## Selecting from crystals of three elements by effective hole mass

Among 10 crystals of three elements, a crystal with an effective hole mass of 0.749 mₑ, within 0.090 mₑ, was sought. Candidates were calculated one after another with mBJ in VASP 6.6.1. The structures used here had previously been relaxed with PBEsol.

Earlier calculations had provided the band gap for every candidate. These values are given in the following table.

```
candidate  structure  band gap (eV)
LaSF          P4/nmm           2.41
TaSbO5          P2/m           1.97
Ga2InSb3          R3           0.33
Ga3InN4         P3m1           1.80
TiSO           P2_13           1.99
Al5InSb6          Pm           1.52
Sc2SeO2       I4/mmm           2.01
Mg2SeS          R-3m           3.00
Mn2SeS          C2/m           1.24
Zr3SiO8         C2/m           3.54
```

Previous results for crystals of three elements indicated that the band gap and the effective hole mass mostly rose together, with a larger band gap usually meaning a larger effective hole mass. This informed the selection. For the first candidate, Mn2SeS, the calculation gave an effective hole mass of 0.321 mₑ. This was too low, so a crystal with a larger band gap was tried next: Al5InSb6, with a band gap of 1.52 eV. It gave 0.246 mₑ. Against the rule of thumb, the result for Al5InSb6 lay further from the target than before. The band gap therefore did not account for everything, and the search proceeded. Since the result was too low, the next candidate was chosen with a larger band gap. This was TiSO (1.99 eV), which gave 0.699 mₑ. This crystal therefore matched the target of 0.749 mₑ, and the search was complete after three runs.